Search of crystals of space group R-3 that contain oxygen for a given band gap

This search looks for a crystal among 8 crystals of space group R-3 that contain oxygen whose band gap comes to 3.73 eV, to within 0.10 eV. Each is calculated in turn with r2SCAN in VASP 6.6.1. Formation energy of the candidates, from earlier calculations:

| candidate | formation energy (eV/atom) |
|---|---|
| NaY2FeO6 | −2.6577 |
| La4Zr3O12 | −3.8161 |
| CaLa2TiO6 | −3.6097 |
| LiNbO3 | −2.8263 |
| La2TiSnO6 | −3.0640 |
| ScAlO3 | −3.5629 |
| CuSnO3 | −1.2773 |
| ZrNiO3 | −2.6305 |

Earlier results on crystals of space group R-3 that contain oxygen show a trend: where formation energy is higher, band gap is mostly smaller. Candidates are chosen with this in mind. ZrNiO3 is run first and gives 2.60 eV. This lies below the target. A crystal with a lower formation energy is tried next: La2TiSnO6, at −3.0640 eV/atom. The result is 1.39 eV. The result for La2TiSnO6 moved away from the target, against the rule of thumb. Formation energy is not all that counts. Result too low. Next candidate CaLa2TiO6, formation energy −3.6097 eV/atom, lower than before. Result 3.72 eV. Target met. This crystal ends the search after three runs.